Finding the shear strain between [001] and [100] that gives Nb3SnPb2O9 (P4/mmm) a target mean nearest-neighbour distance

Calculations with PBEsol in VASP 6.6.1 are used to find the shear strain between [001] and [100] at which Nb3SnPb2O9 (P4/mmm) has a mean nearest-neighbour distance of 2.171 Å, within 0.001 Å. Calculations can be performed at 0, +1.5, +3 and +4.5 % only.

At 0 %, the first run yields 2.179 Å.

With the first run at an end of the range and its value too high, only one direction is left to explore. The workflow continues with +3 %: 2.171 Å. With this result inside the tolerance, the workflow finishes after two runs.